**Finding a crystal with a given formation energy among crystals that contain lead**

The search covers 12 crystals that contain lead, with the goal of a formation energy of -2.5969 eV/atom within 0.0900 eV/atom. One candidate at a time is calculated with PBE, run in CP2K 2026.2.

The table below gives the volume per atom of each candidate, taken from earlier calculations.

| candidate | structure | volume per atom (Å³) |
|---|---|---|
| MgHgPbSe3 | P-6 | 27.9 |
| MgCdPb2O6 | R3 | 13.9 |
| BaTi3Pb2O9 | Cmmm | 12.8 |
| SrZrSnPbO6 | I-4 | 14.3 |
| Pb2TeSe | R-3m | 32.6 |
| PbSe | P6_3/mmc | 37.0 |
| Pb2TeSe | P2/m | 32.6 |
| MgPbS2 | R3m | 29.4 |
| ZrHf2NbPb4O12 | I4/mmm | 14.3 |
| Hg2PbSe2S | P-3m1 | 25.3 |
| SrTi2PbO6 | P4/mmm | 12.5 |
| MgMoPb2O6 | Fm-3m | 13.0 |

The search is guided by a trend seen in earlier results for crystals that contain lead, where a larger volume per atom mostly comes with a higher formation energy.

The search starts with SrTi2PbO6. Its calculated formation energy is -2.7077 eV/atom. The result lies below the target, so the next choice is MgCdPb2O6, with a larger volume per atom of 13.9 Å³. This gives -1.2338 eV/atom. As the result exceeds the target, we turn to a crystal with a smaller volume per atom, namely BaTi3Pb2O9 (12.8 Å³), which yields -2.5577 eV/atom. This crystal meets the requirement, and the search is complete after three runs.